The task is to find, among 15 crystals of space group C2/m, a crystal with a transverse speed of sound of 3.61 km/s, within 0.10 km/s. Each candidate is calculated in turn with PET-OMat-S in UPET 0.3.1. Below, each candidate is listed with its mean atomic mass, which we already know.

```
candidate   mean atomic mass (u)
YAlIn2N4                    50.2
Li3TiAl2O6                  18.2
Cr6C5                       33.8
Ti2Ta3C5                    69.9
Ag4TeSe2S3                  81.3
MnFe2Ni3                    57.1
Fe2Co5                      58.1
CuAu4                      170.3
Pt6Si3Ge                   132.7
TiTaV2C4                    47.3
Na2CoPbO4                   47.0
CoAgAu2                    140.2
Ta5CrC6                     85.7
Ti5CN4                      30.7
Ru3OsAs8                    91.1
```

We let earlier results for crystals of space group C2/m guide the choice. In those, the ones with a higher mean atomic mass mostly have a lower transverse speed of sound.

First up is Ti2Ta3C5. Its transverse speed of sound is 4.14 km/s. That is too high, so the next candidate should have a higher mean atomic mass: Ta5CrC6, with 85.7 u. It gives 3.51 km/s. That lies close enough to 3.61 km/s, so this is the crystal the search was meant to find.